**Finding the biaxial strain in the (001) plane that gives Zn3Te2S (C222) the wanted density**

For Zn3Te2S (C222), the density should come to 5.31 g/cm³, within 0.01 g/cm³, and the task is to find the biaxial strain in the (001) plane that does this. Calculations are made with Stillinger-Weber in LAMMPS 22 Jul 2025. The setup allows runs at -2.4, -1.2, 0, +1.2 and +2.4 %, with no settings in between or beyond these.

First run: at 0 %, the value is 5.26 g/cm³.

So far the result is too low. It is known that stretching a crystal usually lowers its density. That points to −2.4 % as the next setting, and it gives 5.35 g/cm³.

A straight line through the last two runs reaches the target at about −1.3 %. The nearest available setting is −1.2 %, which gives 5.31 g/cm³.

With this result inside the tolerance, the search is complete after three runs.